The question is at which biaxial strain in the (001) plane the band gap of La2ScAlO6 (I4/m) reaches 3.614 eV, within 0.009 eV. Calculations with PBE in SIESTA 5.4.2 answer it. Runs are available only at 0, +1, +2 and +3 %.

The search starts at 0 %. The result is 3.526 eV.

The starting setting was the most extreme one available. Its value fell short of the target. Settings on the far side do not exist, so the search moved the other way. With +2 %, the value is 3.663 eV.

A straight line through the last two runs reaches the target at about +1.3 %. The nearest available setting is +1 %. It gives 3.620 eV.

The target of 3.614 eV is reached within the tolerance. The search ends here after three runs.